We ask which of 12 crystals that contain lanthanum has a maximum zone-centre phonon frequency without LO shift of 833.77 cm⁻¹, within 30.00 cm⁻¹. We compute the maximum zone-centre phonon frequency without LO shift for one candidate at a time with MACE-MPA-0+D3(BJ) in MACE 0.3.16. The mean atomic mass is already known for every candidate, as listed below.

| candidate | structure | mean atomic mass (u) |
|---|---|---|
| LaAl2GaO6 | R3 | 35.9 |
| LaLuNb2O8 | C2 | 52.3 |
| LaLuSe3 | Pnma | 110.2 |
| LaGaIn2O6 | R3 | 53.4 |
| K2LaScTe4 | C2/m | 96.6 |
| LaSc3Se6 | Imm2 | 74.8 |
| LaAlH6 | R-3m | 21.5 |
| LaScSi2O7 | C2 | 32.0 |
| LaY2AlO6 | Cm | 44.0 |
| La5ScO9 | P3m1 | 58.9 |
| La2GeCl2 | R-3m | 84.3 |
| LaYAl2O6 | P-3m1 | 37.8 |

Earlier results for crystals that contain lanthanum show that a higher mean atomic mass mostly goes with a lower maximum zone-centre phonon frequency without LO shift. This trend guides the choice of candidates. We compute La2GeCl2 first and obtain 213.86 cm⁻¹. Since the value is below the target, we try LaY2AlO6, with a lower mean atomic mass of 44.0 u. This gives 637.87 cm⁻¹. We draw a straight line through the last two results. It places the target near a mean atomic mass of 25.4 u. The nearest remaining candidate, LaAlH6 at 21.5 u, gives 1658.84 cm⁻¹. A straight line through the last two results puts the target at a mean atomic mass of about 39.7 u. Among the remaining candidates, LaYAl2O6 comes nearest, at 37.8 u. It gives 850.74 cm⁻¹. It matches 833.77 cm⁻¹ within the tolerance. The search ends after four runs.